This brief looks among 11 crystals that contain sulfur for one with a minimum direct gap of 4.142 eV, with a tolerance of 0.100 eV. Runs use MS2 in VASP 6.6.1, one candidate at a time. The crystal structures were relaxed beforehand with r2SCAN.

Below, I list the known mean atomic mass of every candidate.

| candidate | structure | mean atomic mass (u) |
|---|---|---|
| Pb2SeS | P4/mmm | 131.36 |
| AgGaS2 | P3m1 | 60.43 |
| Ag3AsS3 | R3c | 70.67 |
| Pb2SO5 | C2/m | 65.81 |
| Ag3BiS3 | R3c | 89.82 |
| Mg2GeSnS6 | R3 | 43.23 |
| CuAgS | Cmcm | 67.83 |
| LiHS | Pcca | 13.34 |
| BaSO4 | Cmcm | 38.90 |
| Ge2Bi2Te4S | Cm | 122.85 |
| Zn4Te2SeS | P3m1 | 78.47 |

Guide for the choice: in earlier results for crystals that contain sulfur, crystals with a higher mean atomic mass have mostly had a smaller minimum direct gap. The first candidate is AgGaS2, and its minimum direct gap comes out as 1.449 eV. Below the target, so the next candidate should have a lower mean atomic mass. LiHS, at 13.34 u, gives 4.119 eV. This is the crystal I was looking for, so the search ends here.